**Biaxial strain in the (001) plane as a control on the density of TaNbAl2O8 (Cm)**

The task: find the biaxial strain in the (001) plane at which TaNbAl2O8 (Cm) has a density of 5.437 g/cm³, within 0.010 g/cm³. We calculate with WC in SIESTA. The answer has to come from a fixed set of settings, because runs are possible only at -1.5, -0.75, 0, +0.75 and +1.5 %.

The first run, at 0 %, gives 5.318 g/cm³. The value so far is too low. Since stretching a crystal usually lowers its density, we move to -0.75 %, which gives 5.376 g/cm³. If we draw a straight line through the last two results, it hits the target near -1.54 %. At -1.5 %, the nearest setting, we obtain 5.433 g/cm³. This result meets the target within the tolerance, and the search ends.